Task: which of 15 films that contain gallium has an ionisation energy of 4.805 eV, within 0.050 eV? We calculate the ionisation energy with LAK in VASP, one candidate at a time. The crystal structures were relaxed beforehand with another method, r2SCAN.

Here is the band gap for each candidate, taken from earlier calculations.

| candidate | crystal structure | film | band gap (eV) |
|---|---|---|---|
| Al2GaInN4(010) | Cm | 8.1 Å | 1.95 |
| Al2GaSb3(010) | Imm2 | 13.1 Å | 0.95 |
| Al2GaAs2P(11-20) | P3m1 | 7.9 Å | 1.74 |
| GaInP2(11-20) | P3m1 | 8.0 Å | 2.18 |
| GaP(110) | zinc blende | 7.7 Å | 1.78 |
| GaInAs2(11-20) | P3m1 | 8.3 Å | 1.70 |
| SrGaSiH(11-20) | P3m1 | 8.3 Å | 0.78 |
| GaSb(10-10) | wurtzite | 11.2 Å | 0.71 |
| AlGaIn3P5(11-20) | R3m | 8.1 Å | 1.94 |
| Al3GaInP5(11-20) | R3m | 7.8 Å | 1.97 |
| ScGaN2(11-20) | P3m1 | 6.7 Å | 2.28 |
| GaIn4As5(11-20) | R3m | 4.2 Å | 1.89 |
| Al3GaBiAs3(11-20) | R3m | 10.3 Å | 0.76 |
| Al2GaIn2P5(11-20) | R3m | 4.0 Å | 2.53 |
| Al2Ga3InSb6(010) | Cm | 13.1 Å | 0.94 |

Among films that contain gallium, the ionisation energy is mostly higher where the band gap is larger. This is known from earlier results. We choose candidates with it in mind.

First we calculate Al2GaSb3(010). Its ionisation energy is 4.881 eV.

The result is too high. Next comes a crystal with a smaller band gap. We take SrGaSiH(11-20) (0.78 eV) and get 4.079 eV.

A straight line through the last two results reaches the target at a band gap of about 0.93 eV. The nearest remaining candidate is Al2Ga3InSb6(010), with 0.94 eV. We get 4.781 eV.

The search ends here, after three runs. This is the crystal we looked for.